### Finding the biaxial strain in the (0001) plane that gives HfS2 (CdI2 type) a chosen density

What biaxial strain in the (0001) plane gives HfS2 (CdI2 type) a density of 6.18 g/cm³, within 0.01 g/cm³? PET-MAD-S 1.6+D3(BJ) calculations in UPET 0.3.1 provide the answer. Calculations are available only at -3, -2, -1 and 0 %.

The search starts at 0 %, which gives 6.01 g/cm³. The value so far is too low. Since stretching a crystal usually lowers its density, the next setting is -2 %, which gives 6.19 g/cm³.

This is within the tolerance, so the search ends after two runs. By interpolation, the value 6.18 g/cm³ itself lies at about -1.89 %.